### Which of the crystals of space group Cmm2 that contain oxygen meets the density target

The question is which of 10 crystals of space group Cmm2 that contain oxygen reaches a density of 6.7 g/cm³, within 0.1 g/cm³. Candidates are calculated one after another using MACE-MPA-0 in MACE 0.3.16.

The mean atomic mass is already known for every candidate and is listed below.

| candidate | mean atomic mass (u) |
|---|---|
| HfGeSn2O8 | 51.4 |
| Hf2NbIrO8 | 64.2 |
| Zr2GeSnO8 | 41.8 |
| Hf2VIrO8 | 60.7 |
| Ti2NbVO8 | 30.6 |
| Hf2VRuO8 | 53.1 |
| Ti2Sn3O10 | 40.8 |
| Hf2TaIrO8 | 71.5 |
| Hf2NbSiO8 | 50.5 |
| Zr2HfTiO8 | 44.7 |

In crystals of space group Cmm2 that contain oxygen, mean atomic mass is a useful guide, since earlier results mostly pair a higher mean atomic mass with a higher density.

1. First candidate: Hf2VIrO8, with a density of 8.6 g/cm³.
2. The value lies above the target. A lower mean atomic mass is called for, and Zr2HfTiO8, at 44.7 u, gives 5.9 g/cm³.
3. A linear estimate from the last two results points to a mean atomic mass near 49.4 u. The closest remaining candidate is Hf2NbSiO8, at 50.5 u, which gives 7.4 g/cm³.

Ending the search here. From the results so far and the guiding rule, the wanted crystal should have its mean atomic mass between 44.7 u and 50.5 u. No candidate left untried falls between these values. Closest so far: Hf2NbSiO8 at 7.4 g/cm³.